Our aim is to tune the strain along [100] under uniaxial stress until the transverse strain of TaNbP2 (Pmm2) equals 0.28 % within 0.03 %, with every step computed using PBEsol in Quantum ESPRESSO. The calculations, however, can only be carried out at -1, -0.5, +0.5 and +1 %, and at no other settings.

We begin at +1 %, where the calculation yields -0.26 %.

The result up to this point is too low. It is known that a crystal that is stretched in one direction usually shrinks across it, so the setting has to be shifted accordingly, and with -0.5 % the calculation gives 0.13 %.

Drawing a straight line through the two latest results, we expect the target near -1.08 %. We therefore run at -1 %, the closest setting available, and obtain 0.27 %.

At -1 % we obtain 0.27 %, close enough to 0.28 %, so the search is complete after three runs.